# Choosing the strain along [1-100] under uniaxial stress for a desired minimum direct gap in WS2 (R3m)

The aim of this search is to find the strain along [1-100] under uniaxial stress at which the minimum direct gap of WS2 (R3m) reaches 1.90 eV, within 0.01 eV. The question is answered with r2SCAN+D3(BJ) calculations in VASP. Only the settings 0, +0.5, +1 and +1.5 % are available for the runs.

The initial run is made at 0 % and gives 1.97 eV. With the first run at an extreme setting and its value too high, all remaining choices lay on one side. Of these, +1 % was taken next. Its result was 1.90 eV. This is close enough to the target to end the search, which took two runs in total.